Finding the strain along [1-100] under uniaxial stress that gives AlGaSbAs (P3m1) the wanted volume per atom

Calculations with SevenNet 0.13.0 at the SevenNet-0+D3(BJ) level are employed to determine the strain along [1-100] under uniaxial stress at which the volume per atom of AlGaSbAs (P3m1) equals 25.71 Å³ within 0.01 Å³. Only the settings -1, -0.5, 0, +0.5 and +1 % are accessible to the calculations, which restricts the comparison to these points.

A calculation at 0 % provides the starting value of 25.66 Å³.

The result so far was too low, and since stretching a crystal usually gives it more volume, the next run used +1 %, which gave 25.75 Å³.

Linear estimation from the two most recent results places the target near +0.56 %. The closest setting on offer is +0.5 %, where the result is 25.71 Å³.

Since this meets the target of 25.71 Å³ within the tolerance, the search ended here, having required three runs in all.